This section looks for the strain along [1-100] under uniaxial stress at which the band gap of SnSe2 (CdI2 type) comes to 0.858 eV (to within 0.005 eV). The calculations use r2SCAN+rVV10 in VASP. Only the settings 0, +0.5, +1 and +1.5 % are available for calculation.

Starting at +1.5 %, we obtain 0.796 eV. With the first run already at an end of the range and its value too low, there was just one direction left to go. Moving that way to +1 % gave 0.837 eV. Moving in the same direction, since the last step did not go far enough, we try +0.5 % and obtain 0.861 eV. The value lies inside the tolerance, so the search finishes with three runs. To reach 0.858 eV exactly, interpolation between the runs suggests a setting of about +0.562 %.

Below, the runs just described are listed in the order in which they took place.

```
strain (%)  band gap (eV)
1.5                 0.796
1                   0.837
0.5                 0.861
```